## Selecting a crystal with a target band gap from crystals that contain zinc

To identify a crystal with a band gap of 5.141 eV (tolerance 0.090 eV) among 10 crystals that contain zinc, LDA calculations were run in CP2K 2026.2 for one candidate at a time. Values of the mean nearest-neighbour distance from earlier calculations are given for all candidates in the table that follows.

```
candidate,structure,mean nearest-neighbour distance (Å)
ZnCo3NiCu3,P-6m2,2.4384
MgZn5Te6,P-31m,2.8300
Zn2CdTe2Se,Cm,2.5246
Mg3ZnF8,Pmmm,1.9747
Mg3ZnO4,Pm-3m,2.1054
Mg2Zn3O5,I-4m2,1.9601
MgZn3Se2S2,C2,2.3511
ZnSe2,CdI2 type,2.5530
LaZn,CsCl type,3.1809
ZrZn2,cubic Laves,2.6949
```

Among crystals that contain zinc, earlier results showed that the band gap was mostly smaller where the mean nearest-neighbour distance was larger, and candidates were chosen accordingly.

For MgZn3Se2S2, the first crystal calculated, the result was 1.793 eV.

The value was below the target. A crystal with a smaller mean nearest-neighbour distance, Mg3ZnF8 at 1.9747 Å, was calculated next and yielded 5.107 eV.

This crystal met the requirement, and the search ended after two runs.